The aim is to find the strain along [001] under uniaxial stress that brings the volume per atom of C (diamond) to 5.655 Å³, within 0.006 Å³. Each run is a PBE calculation in VASP. For reference, the available settings are -3, -2, -1 and 0 %, and no others.

At 0 %, the first calculation yields 5.701 Å³. So far the result is too high, and stretching a crystal usually gives it more volume. The search therefore continues with -2 %, and the value becomes 5.613 Å³. A linear estimate based on the two most recent runs points to about -1.0 %. Running at the nearest setting, -1 %, gives 5.656 Å³. That is close enough to the target of 5.655 Å³, and the search stops here.